Using PET-MAD-S 1.6 in UPET 0.3.1, I looked for the biaxial strain in the (100) plane at which the density of SiGe2C (P-4m2) equals 4.702 g/cm³ to within 0.010 g/cm³. I could only run the calculations at -2, -1, 0, +1 and +2 %, so the answer has to come from those settings.

My first run, at -2 %, gives 4.834 g/cm³. So far the value was too high. It is well established that stretching a crystal usually lowers its density, so the next setting to try was 0 %, and it gave 4.708 g/cm³. This is within the tolerance, so the search is over.